Search of crystals that contain indium for a wanted minimum optical phonon frequency

Which of these 10 crystals that contain indium has a minimum optical phonon frequency of 33.70 cm⁻¹, give or take 3.00 cm⁻¹? One candidate at a time, PBE calculations in CP2K answer that.

Earlier calculations give the bulk modulus of every candidate, listed below.

| candidate | structure | bulk modulus (GPa) |
|---|---|---|
| AlGaIn2Sb4 | Cm | 39 |
| InBP2 | P3m1 | 81 |
| Al3Ga2InP6 | P31m | 77 |
| InSbAsN | P3m1 | 63 |
| GaIn2Sb3 | P3m1 | 39 |
| In2AsP | P3m1 | 53 |
| YInPd | half-Heusler | 73 |
| InAg3O2 | R-3m | 41 |
| YAl2InN4 | P-42m | 144 |
| Al2InAs2N | I-4m2 | 78 |

Going by earlier results for crystals that contain indium, those with a higher bulk modulus mostly have a higher minimum optical phonon frequency. This guides which one to try. The first candidate is InSbAsN, and its minimum optical phonon frequency comes out as 66.20 cm⁻¹. Since the result is above the target, I picked AlGaIn2Sb4, with a lower bulk modulus of 39 GPa, and got 34.52 cm⁻¹. It falls within the tolerance, so the crystal has been found.